## A target density among crystals of two elements

This exercise looks for a density of 7.11 g/cm³, within 0.30 g/cm³, among 12 crystals of two elements. Candidates are run one after the other with PBE+D3 in VASP. The mean atomic mass of every candidate is already known and is listed below.

```
candidate     structure  mean atomic mass (u)
GaAs        zinc blende                 72.32
LaRu2       cubic Laves                113.68
TaS2           P6_3/mmc                 81.69
TiSi2              Fddd                 34.68
ZnS            wurtzite                 48.72
Li2Se      antifluorite                 30.95
PbSe          rock salt                143.09
BN                  R3m                 12.41
InTe          rock salt                121.21
HfC           rock salt                 95.25
CoO             WC type                 37.47
AlCl          rock salt                 31.22
```

Earlier results for crystals of two elements show that those with a higher mean atomic mass mostly have a higher density. This guides the choice of the next candidate.

For BN, the first candidate, the calculation gives 2.24 g/cm³.

The result falls short of the target. We pick a crystal with a higher mean atomic mass, GaAs at 72.32 u, and obtain 5.17 g/cm³.

A straight line through the last two results puts the target at a mean atomic mass of about 111.99 u. Of those left, LaRu2 comes nearest (113.68 u), and it gives 10.28 g/cm³.

The last two results, joined by a straight line, point to a mean atomic mass near 88.02 u. Running TaS2, whose mean atomic mass of 81.69 u is the nearest among those left, gives 7.06 g/cm³.

The search ends with this crystal, which meets the target after four runs.